Finding the right formation energy among crystals of space group P4/mmm that contain oxygen

Task: among 11 crystals of space group P4/mmm that contain oxygen, find one with a formation energy of -3.148 eV/atom to within 0.050 eV/atom. Candidates are calculated one after another with HSE06 in VASP 6.6.1. The table below gives the mean nearest-neighbour distance of each candidate, taken from earlier calculations.

```
candidate  mean nearest-neighbour distance (Å)
LaYAl2O6                                 2.006
SrCaSn2O6                                2.185
Sr2ZrSnO6                                2.205
Sr2TaAlO6                                2.103
Ba2HfTiO6                                2.167
KNaNb2O6                                 2.140
YMgNO                                    2.249
LaLuAl2O6                                2.000
Sr2HfTiO6                                2.131
Ca2HfTiO6                                2.102
ZrGe2SnO6                                2.174
```

Among crystals of space group P4/mmm that contain oxygen, a larger mean nearest-neighbour distance mostly goes with a higher formation energy in earlier results. We use that to guide the choice.

Run 1 is KNaNb2O6, and the formation energy comes out as -2.629 eV/atom. Since the value exceeds the target, the next candidate is Ca2HfTiO6, whose mean nearest-neighbour distance is smaller at 2.102 Å. Its result is -3.314 eV/atom. A straight line through the last two results puts the target at a mean nearest-neighbour distance of about 2.111 Å. Of those left, Sr2TaAlO6 (2.103 Å) is closest, and it gives -3.162 eV/atom. So this crystal is the one the search was after. Done after three runs.